A screen of films that contain iodine by ionisation energy

Our aim was to find a candidate among 15 films that contain iodine with an ionisation energy within 0.090 eV of 5.198 eV. The calculations were done one crystal at a time in GPAW 26.7.0 with HSE06@PBE. The geometries were relaxed first, using PBEsol, and then kept fixed for these calculations. Earlier calculations give us the band gap of each candidate, listed in the following table.

```
candidate,crystal structure,film,band gap (eV)
BiSI(010),Pnma,8.3 Å,2.8
PbI2(001),rutile,11.8 Å,2.5
CsPbI3(010),Pnma,4.8 Å,3.9
BaIF(100),P4/nmm,11.5 Å,4.5
KIO3(010),P2_1/m,6.4 Å,5.4
Cs2SnI4Br2(110),Imm2,6.6 Å,1.6
BaSrI2F2(010),P2_1/m,4.6 Å,5.4
Li3Ag2I5(001),–,"15 Å, Ag at the surface",1.9
Li2HIO(001),Pnma,13.0 Å,4.8
PtI2(001),P2_1/c,10.2 Å,1.2
LiIO3(10-10),P6_3,9.4 Å,5.3
Cs2RbI3(110),I4/mmm,7.5 Å,4.9
KI(001),rock salt,14.0 Å,4.9
AlGaAg2As2I2(100),C2,15.3 Å,1.1
In2Tl3I5(110),–,"15 Å, In at the surface",1.4
```

To pick candidates, we used a trend from earlier results for films that contain iodine. There, a larger band gap mostly comes with a higher ionisation energy.

1. For PtI2(001), our first candidate, we get an ionisation energy of 6.306 eV.
2. The value is above the target, so we picked AlGaAg2As2I2(100), which has a smaller band gap (1.1 eV). Its result is 5.227 eV.

This crystal fits the target of 5.198 eV, and the search ends after two runs.